We want the biaxial strain in the (10-10) plane at which Mg3As2 (P-3m1) has an in-plane stress of −1.1 GPa. A tolerance of 0.2 GPa is allowed. The runs use PBE+D3(BJ) in CP2K 2026.2. The setting is limited to a fixed set. It can take -2, -1, +1 and +2 %, and nothing in between.

First run: +2 %. Result: 1.7 GPa.

The value so far is too high. Since more stretching needs more tensile stress, the next setting is +1 %. It gives 1.0 GPa.

A straight line through the last two runs reaches the target at about −2.0 %. The nearest available setting is −2 %. It gives −1.9 GPa.

The last two runs define a straight line. It meets the target at roughly −1.2 %. At −1 %, the nearest setting, we get −1.0 GPa.

This meets the target. At −1 %, the value is −1.0 GPa. The search took four runs.

Below are all the runs from above. They appear in the order in which they were made.

```
strain (%)  in-plane stress (GPa)
2                             1.7
1                             1.0
−2                           −1.9
−1                           −1.0
```